The task is to set the share of Si replaced by C so that the lattice parameter b of Si3GeSn2N8 (Pm) is 3.0446 Å, give or take 0.0100 Å. We use PBE calculations in VASP. Only the following settings are possible for the runs: 0, 33.3, 66.7 and 100 %.

The first run is at 66.7 %. It gives 3.0249 Å.

The value is too low. With only one run, we do not know which direction helps. We try 100 % next and get 2.9222 Å.

The result moved away from the target. We turn around and run at 33.3 %. It gives 3.0732 Å.

The search ends without a match. The target is 3.0446 Å. The results for 33.3 % and 66.7 % lie on either side of it, but neither is close enough. The best is 66.7 %, which gave 3.0249 Å. Linear interpolation puts the target at about 53 %.